## Finding a crystal with a wanted maximum gap near the Fermi level among point defects in crystals that contain silicon

There are 9 point defects in crystals that contain silicon to choose from, and the one wanted has a maximum gap near the Fermi level of 1.573 eV, to within 0.050 eV. Its maximum gap near the Fermi level is found by calculations with r2SCANh in the unnamed plane-wave code, done for one candidate after another. The table below lists the distance to the site's neighbours of each candidate, taken from earlier calculations.

\begin{tabular}{lrrr}
\hline
candidate & crystal structure & defect & mean distance to neighbours (Å) \\
\hline
Si2N2O & Cmc2\_1 & W-doped, cell of 60 atoms & 1.9414 \\
ZnAg2SiO4 & Pc & Cd-doped, cell of 32 atoms & 2.1512 \\
SiC & zinc blende & S-doped, cell of 54 atoms & 2.1967 \\
BaSi2 & Pnma & Zn-doped, cell of 48 atoms & 2.7087 \\
ZnCu2SiSe4 & Pmn2\_1 & 25\% Cd & 2.6361 \\
SiO2 & I-42d & 6.25\% Fe & 1.7638 \\
Sr3SiO & Pnma & S-doped, cell of 40 atoms & 2.7998 \\
Si3N4 & P6\_3/m & 16.7\% Nb & 1.9688 \\
WSi2 & P6\_222 & Ge-doped, cell of 27 atoms & 2.6372 \\
\hline
\end{tabular}

Among point defects in crystals that contain silicon, the maximum gap near the Fermi level has mostly been found to decrease as the distance to the site's neighbours becomes larger in earlier results, so this helped decide which candidate to try next. The search starts with S-doped Sr3SiO, which gives 1.169 eV. The result lies below the target, so ZnCu2SiSe4 with 25% Cd is tried next, as its distance to the site's neighbours is smaller (2.6361 Å). It gives 1.587 eV. This result is close enough to the target of 1.573 eV, so the search ends with this crystal after two runs.